Identification of a crystal with a specified substitution energy among lead-doped crystals that contain sulfur

A substitution energy of 1.7 eV, within 0.1 eV, is the target of this search among 10 lead-doped crystals that contain sulfur. For each candidate, the substitution energy is obtained from a separate PBEsol calculation in VASP 6.6.1. The following table lists the change in volume per atom of every candidate, as known from earlier calculations.

| candidate | crystal structure | defect | change in volume (%) |
|---|---|---|---|
| AlAgS2 | I-42d | Pb-doped, cell of 32 atoms | 3.2 |
| CuInS2 | I-42d | Pb-doped, cell of 32 atoms | 5.2 |
| TaBiSN2 | P-6m2 | Pb-doped, cell of 30 atoms | 0.2 |
| Cu2HgSnS4 | I-42m | Pb-doped, cell of 32 atoms | 1.0 |
| In3Bi3S8 | R-3m | Pb-doped, cell of 28 atoms | 1.2 |
| InAgS2 | Fdd2 | Pb-doped, −1% biaxial strain in the (110) plane, cell of 32 atoms | 2.7 |
| Ni3Sn2S2 | R-3m | Pb-doped, cell of 28 atoms | 1.4 |
| Au3AsS3 | R3c | Pb-doped, cell of 28 atoms | 1.1 |
| Sr2SnS4 | Ama2 | Pb-doped, cell of 28 atoms | 0.5 |
| MnGa2S4 | I-4 | Pb-doped, cell of 35 atoms | 2.8 |

Candidates are selected using a trend found in earlier results for lead-doped crystals that contain sulfur: those with a larger change in volume per atom mostly have a higher substitution energy. The search starts with Pb-doped InAgS2, which gives 0.9 eV. The last result falls short of the target. A candidate with a larger change in volume per atom is therefore calculated: Pb-doped AlAgS2 (3.2 %), which yields 3.0 eV. Drawing a straight line through the last two points, the target should sit near a change in volume per atom of 2.9 %. Pb-doped MnGa2S4 is nearest among those left, with 2.8 %, and comes out at 1.7 eV. With this result inside the tolerance, the crystal is identified as the one sought, after three runs.